## Finding the biaxial strain in the (0001) plane at which BaSrTi2O6 (R3m) reaches a wanted volume per atom

The task is to find the biaxial strain in the (0001) plane that brings the volume per atom of BaSrTi2O6 (R3m) to 12.71 Å³ within 0.04 Å³. I use PET-OMAD-S in UPET for each run. I can only carry out calculations at -2, -1, 0, +1 and +2 % and at no other setting.

I start at +1 %, which gives 12.49 Å³. With the value too low, I use the fact that stretching a crystal usually gives it more volume and pick +2 % next. This gives 12.69 Å³. This is within the tolerance, so the search ends here after two runs.